Among 11 crystals of three elements, the task is to find a crystal whose band gap is 1.214 eV to within 0.200 eV. The band gap is calculated with r2SCANh, in VASP 6.6.1, candidate by candidate. Each structure had first been relaxed with r2SCAN. Listed below is the mean atomic mass of each candidate, known beforehand.

```
candidate         mean atomic mass (u)
GaIn5As6 (Cm)                       91
BeCdSe2 (P-4m2)                     70
In4AsP3 (P-43m)                     78
Rb2ZrCl6 (Fm-3m)                    53
GaAlN2 (P3m1)                       31
Mg4ZnO5 (I4/mmm)                    24
TlSbS2 (R-3m)                       98
TlBiS2 (R-3m)                      119
ZrVF6 (Fm-3m)                       32
Hf3TiO8 (P2/m)                      59
MnSe2O6 (P2_1/c)                    34
```

Among crystals of three elements, a higher mean atomic mass has mostly gone with a smaller band gap in earlier results. The choice follows this.

1. Candidate one is Mg4ZnO5: 4.443 eV.
2. The last result is too high, so a crystal with a higher mean atomic mass comes next: GaIn5As6, at 91 u. It gives 0.538 eV.
3. A straight line through the last two results puts the target at a mean atomic mass of about 79 u. Of those left, In4AsP3 comes nearest (78 u) and gives 1.250 eV.

The result is close enough to the target, and the search among crystals stops here.